I tried to determine the biaxial strain in the (0001) plane at which Zn2SeS (P6_3mc) reaches a volume per atom of 22.50 Å³, allowing a deviation of 0.05 Å³. All runs were done with PBE in VASP 6.6.1. Only 0, +1, +2 and +3 % could be used as settings in my runs.

The first calculation was at 0 %, and the result was 21.86 Å³.

Because stretching a crystal usually gives it more volume, and my value was too low, I tried +2 % next and obtained 22.49 Å³.

The result is within the tolerance, which ended the search after two runs.